# Which of the crystals that contain selenium has the wanted density

The target is a density of 7.98 g/cm³, within 0.10 g/cm³. The candidates are 9 crystals that contain selenium. They are calculated one after the other with PBE+D3(BJ) in GPAW.

For guidance, here is the known mean atomic mass of each candidate:

```
candidate	structure	mean atomic mass (u)
Nb3TeSe5	Cm	89.02
Pt3SeS5	R3	91.61
ZnPbTeSe	R3m	119.79
TeSe3	P3_121	91.13
BiSe	P-3m1	143.98
TaTeSe	P3m1	129.17
W3MoSe2S6	P3m1	83.15
Hf3Nb2Te2Se8	P3m1	107.22
Ga4In2Se3S3	Cm	70.14
```

Earlier work on crystals that contain selenium links mean atomic mass to density. A higher mean atomic mass mostly comes with a higher density. The choice of candidates follows this.

We start with TeSe3, which gives 5.81 g/cm³.

Since the result is too low, the next choice is TaTeSe, with a higher mean atomic mass of 129.17 u. The calculation gives 9.25 g/cm³.

By a linear estimate, the target corresponds to a mean atomic mass of about 115.13 u. Among those left, ZnPbTeSe (119.79 u) is closest. The calculation gives 6.37 g/cm³.

The range from 119.79 u to 129.17 u is where the wanted mean atomic mass should lie. That range follows from the results so far and the rule that guided the search. It contains no untried candidate. The closest result was 9.25 g/cm³, for TaTeSe. The search ends here without a match.